### Selecting by maximum zone-centre phonon frequency without LO shift from a set of crystals that contain cadmium

Calculations with PET-MAD-S 1.6 in UPET, one candidate at a time, are used to find which of 9 crystals that contain cadmium has a maximum zone-centre phonon frequency without LO shift of 313.25 cm⁻¹, within 8.00 cm⁻¹. The following table gives the known mean atomic mass of each candidate.

| candidate | structure | mean atomic mass (u) |
|---|---|---|
| Zn2Cd2HgS5 | Cm | 72 |
| Be4CdS5 | R3m | 31 |
| TlCdI3 | Cmcm | 139 |
| K4Cd2CS2 | P4/mmm | 51 |
| RbYCdN2 | P-4m2 | 63 |
| Mg5Cd3S8 | P222 | 45 |
| CdHg3Te3S | Pmm2 | 141 |
| Cd3Os4Si3 | C2/m | 118 |
| ZnCdSe2 | Pmc2_1 | 84 |

For crystals that contain cadmium, earlier results suggest that the maximum zone-centre phonon frequency without LO shift tends to be lower when the mean atomic mass is higher. We let this guide the search.

1. A calculation for ZnCdSe2 comes first and yields 213.06 cm⁻¹.
2. We are below the target, so we move to RbYCdN2, with a lower mean atomic mass of 63 u. Its result is 409.06 cm⁻¹.
3. From a straight line through the last two results we estimate a mean atomic mass of 73 u. The nearest candidate left is Zn2Cd2HgS5, with 72 u, giving 315.97 cm⁻¹.

This crystal meets the requirement, and we stop here after three runs.